In this example we wanted to know at which biaxial strain in its plane the electron affinity of Ga3TeSeS (single layer) reached 3.51 eV, within 0.03 eV. We answered this with PBE0@PBE calculations in GPAW. All structures had been relaxed with r2SCAN before we ran the calculations described here. We restricted ourselves to 0, +0.75, +1.5 and +3 %, because no calculations could be carried out at any other setting.

As a starting point we chose 0 %. The result was 3.23 eV.

We had started at one end of the range, and the result there was already too low. Because no setting lay further out on that side, the search could only continue in the other direction. The next run used +1.5 % and returned 3.50 eV. This was within the tolerance, so the search stopped here.